The question here is at which pressure the effective hole mass of GaS (R-3m) reaches 0.438 mₑ, within 0.007 mₑ, and calculations with HSE06+D3 in VASP are used to answer it. It should be kept in mind that the available settings are restricted to 0, 1, 2 and 4 GPa, and no calculation can be performed between or beyond them.

The first run, at 0 GPa, gives 0.521 mₑ. The search began at an end of the available settings, where the result proved too high. With every remaining option on the opposite side, the natural next step was 2 GPa, and it produced 0.409 mₑ. The target thus lies between the results at 0 GPa and 2 GPa, so the next run is made at 1 GPa, between the two. It gives 0.440 mₑ. The value is within the tolerance, so the search stops at this point. Interpolating between the runs, one would reach exactly 0.438 mₑ at about 1.06 GPa.